### Search over biaxial strain in the (001) plane for the density of Co9S8 (Fm-3m)

The biaxial strain in the (001) plane giving Co9S8 (Fm-3m) a density of 5.47 g/cm³ (within 0.01 g/cm³) is sought. Each run uses PBE in VASP. Runs are available only at 0, +0.75, +1.5 and +2.25 %.

The first calculation, at +0.75 %, gives 5.52 g/cm³.

Because stretching a crystal usually lowers its density, a value that is too high calls for a step toward +1.5 %. Run at +1.5 %: 5.47 g/cm³.

The result is close enough to 5.47 g/cm³. Search ends.